# Search over biaxial strain in the (001) plane for a chosen mean nearest-neighbour distance of WMoO6 (P4mm)

For WMoO6 (P4mm), the biaxial strain in the (001) plane is varied until the mean nearest-neighbour distance reaches 1.817 Å within 0.001 Å. Each run is a PBE calculation in VASP 6.6.1. At present, the runs are limited to -1.5, -1, -0.5 and 0 %.

A first calculation at 0 % yields 1.821 Å.

So far the result is too high, and stretching a crystal usually moves its atoms apart. This points to -0.5 % as the next setting. It gives 1.817 Å.

This is within the tolerance, so the search ends here.